We seek the strain along [1-100] under uniaxial stress at which Mg2TiSiO6 (R3) has a volume per atom of 9.83 Å³, to within 0.01 Å³, and we use rigid-ion Morse in LAMMPS to find it. The setting must come from the list -3, -2, -1 and 0 %, as these are the only values at which a run is possible.

We begin at 0 % and obtain 9.90 Å³.

So far the value is too high. Given that stretching a crystal usually gives it more volume, the search turns to −2 %, where the calculation yields 9.83 Å³.

With 9.83 Å³ at −2 %, we reach the target. The search takes two runs in all.